Search for a specified band gap among crystals of space group Pmm2

Which of 10 crystals of space group Pmm2 has a band gap of 1.771 eV, to within 0.100 eV? To answer this, the band gap is calculated for individual candidates in turn, using HSE06@PBE in GPAW 26.7.0. The calculations were performed on structures that had been relaxed beforehand with PBE.

The mean atomic mass of each candidate is already known and is listed below.

```
candidate   mean atomic mass (u)
Zr3HfSe8                   90.33
CaZr2PbO6                  52.57
WSnO5                      54.65
BaSrZrSnO6                 53.09
Al2In2AsP3                 56.43
Mg2CdHgSe4                 84.69
Al2InP3                    43.62
AlGa3P4                    45.01
KLaZr2O6                   45.64
Al5GaAs6                   54.51
```

The selection relies on a trend seen in earlier results for crystals of space group Pmm2: those with a higher mean atomic mass mostly have a smaller band gap.

The search begins with CaZr2PbO6. Its band gap is calculated as 4.653 eV. To lower the result, the next crystal has a higher mean atomic mass: Mg2CdHgSe4, at 84.69 u. Its calculation gives 1.756 eV. This crystal matches the target of 1.771 eV within the tolerance. The search ends after two runs.